Finding the biaxial strain in the (001) plane that gives KGaSe2 (I-42d) a chosen band gap

The aim here is to find the biaxial strain in the (001) plane at which the band gap of KGaSe2 (I-42d) reaches 1.70 eV, to within 0.01 eV. This was done with calculations using PBE+D3(BJ) in VASP 6.6.1. All structures had first been relaxed with r2SCAN, and these relaxed structures were then used for the calculations. It should be said that runs could only be carried out at 0, +0.8, +1.6 and +2.4 %, and no intermediate settings were considered.

The search began with a run at +2.4 %, giving 1.61 eV.

The first run used the setting at one end of the available range, and the value it gave was too low. This meant that only the settings on one side of it were left to try, so the next run used +1.6 %, which gave 1.67 eV.

The last step went the right way but not far enough, so the next run was further on, at 0 %. It gives 1.81 eV.

With the target between the results for 0 % and +1.6 %, a run at +0.8 % was the obvious next step. It gives 1.74 eV.

Although 1.70 eV falls between the results for the adjacent settings +0.8 % and +1.6 %, neither result is within the tolerance, so no suitable setting was found. The best available is +1.6 %, which gives 1.67 eV. A linear estimate between the two places the target at about +1.26 %.